We wish to identify which of 15 crystals that contain hafnium comes within 0.1000 eV/atom of a formation energy of 0.4288 eV/atom. Each candidate is calculated separately in VASP 6.6.1 with PBEsol.

Earlier calculations have already given the mean nearest-neighbour distance of every candidate. These values are collected in the following table.

| candidate | structure | mean nearest-neighbour distance (Å) |
|---|---|---|
| HfVN2 | P-6 | 2.03 |
| Hf2Ti3CN4 | R-3m | 2.17 |
| HfSiO4 | P-6m2 | 1.70 |
| SrHfN2 | R-3m | 2.33 |
| Hf3MoC4 | Pm-3m | 2.26 |
| HfTi6TaSi8 | Pmm2 | 2.61 |
| HfTa3C2 | P6_3/mmc | 2.33 |
| ZrHfCo4Ge4 | Cmmm | 2.41 |
| ZrHfCN | P4/mmm | 2.29 |
| SrHf3O6 | P4/mmm | 2.18 |
| HfV | WC type | 2.84 |
| Hf3SiO8 | Amm2 | 1.91 |
| SrCaHfSnO6 | F-43m | 2.20 |
| Sr4Zr2HfTiO12 | P4/m | 2.13 |
| HfFeCoNi | Pmm2 | 2.50 |

To choose among the candidates, we can draw on earlier results for crystals that contain hafnium. In these, crystals with a larger mean nearest-neighbour distance mostly have a higher formation energy.

A first calculation is made for Hf3SiO8. The result is −3.2407 eV/atom. Since the value is too low, the next candidate should have a larger mean nearest-neighbour distance. We take HfV (2.84 Å) and find 0.3913 eV/atom. This meets the target: HfV gives 0.3913 eV/atom. The search required two runs.